This memo records a search for the share of Si replaced by Ge at which SiO2 (P1) reaches a refractive index of 1.410, give or take 0.005. All runs use r2SCAN+D3(BJ)-ATM in the unnamed code. My runs are limited to 0, 25, 50 and 100 %.

At 25 % the result is 1.435.
This is above the target, but one run alone does not show the trend. The second run, at 50 %, gives 1.466.
The straight line through the last two results meets the target at about 5 %. At 0 %, the closest setting, the result is 1.408.
That meets the target within tolerance. I ended the search after three runs.

For reference, I have collected all runs in the table that follows, in the order in which they were made.

| share replaced (%) | long-wavelength refractive index |
|---|---|
| 25 | 1.435 |
| 50 | 1.466 |
| 0 | 1.408 |